Using VASP and PBEsol, the minimum direct gap of 9 crystals that contain germanium is calculated one candidate at a time until a value of 3.85 eV within 0.20 eV is found.

Each candidate is listed below with its known mean atomic mass.

| candidate | structure | mean atomic mass (u) |
|---|---|---|
| Zr2HfGeO8 | Pmm2 | 47 |
| LaTaGe2O8 | I-4m2 | 49 |
| Ge3Bi2O9 | P6_3/m | 56 |
| Ge6Te2Se3S | Pm | 80 |
| Si7Ge8Sn | Pm | 56 |
| HfGeN2 | C2/m | 70 |
| ScTaSiGeO8 | I-4m2 | 38 |
| Li2MgGeO4 | C2/m | 22 |
| GePbH2O4 | I-42d | 43 |

A trend is known from earlier results for crystals that contain germanium: a higher mean atomic mass mostly goes with a smaller minimum direct gap. It is applied here to guide the choice. The first candidate is Zr2HfGeO8, with a calculated minimum direct gap of 1.12 eV. With the result too low, ScTaSiGeO8 is calculated next, as its mean atomic mass of 38 u is lower. The value obtained is 4.14 eV. By linear estimate, the target corresponds to a mean atomic mass of about 39 u. The next candidate is therefore GePbH2O4, whose mean atomic mass is 43 u. It gives 3.99 eV. This crystal is therefore the one sought, and the search ends after three runs.